Searching crystals of space group P-6m2 that contain gallium for a wanted density of states near the Fermi level

Out of 12 crystals of space group P-6m2 that contain gallium, which one has a density of states near the Fermi level of 0.706 states/eV per atom (within 0.020 states/eV per atom)? To find out, we calculated the density of states near the Fermi level for the candidates one after the other, using PBEsol in VASP. We start from the volumes per atom of the candidates, which were calculated before:

```
candidate	volume per atom (Å³)
Ga2CuSnN4	12.1
GaAg2BC2	12.3
Ga2CuSiN4	10.3
BaAlGa	28.8
Cr4GaTlC2	11.7
Na2GaBC2	12.4
Zn3GaAs2P	19.6
Ga2CO	11.6
MnGa2SnO6	11.4
LaGaNi4	14.4
Sc2GaAs2P	24.6
Ga2CuGeN4	10.9
```

Previous results for crystals of space group P-6m2 that contain gallium suggest that the volume per atom and the density of states near the Fermi level tend to rise together: a larger volume per atom mostly means a higher density of states near the Fermi level. We let this guide our choice.

1. We started with Ga2CO, which gives 0.091 states/eV per atom.
2. Since this is too low, the next candidate should have a larger volume per atom. We chose Sc2GaAs2P (24.6 Å³) and got 0.337 states/eV per atom.
3. This is too low, so next we tried a crystal with a larger volume per atom: BaAlGa, whose volume per atom is 28.8 Å³. It gives 0.716 states/eV per atom.

That is close enough, so this is the one.